Target: a density of 2.775 g/cm³ for SiCO4 (C222_1), within 0.050 g/cm³. The pressure is varied in SevenNet-l3i5 runs with SevenNet. Calculations can be done at 0, 5, 10 and 15 GPa and at no other settings.

Starting at 10 GPa gives 3.118 g/cm³. Because pressure raises the density, a value that is too high points to 0 GPa as the next setting. It gives 2.658 g/cm³.

Since the results at 0 GPa and 10 GPa bracket the target, 5 GPa is tried next and gives 2.918 g/cm³. The search ends without a match. Of 0 GPa and 5 GPa, whose results enclose the target 2.775 g/cm³, 0 GPa is closer with 2.658 g/cm³, but still outside tolerance. A linear estimate places the target at about 2.2 GPa.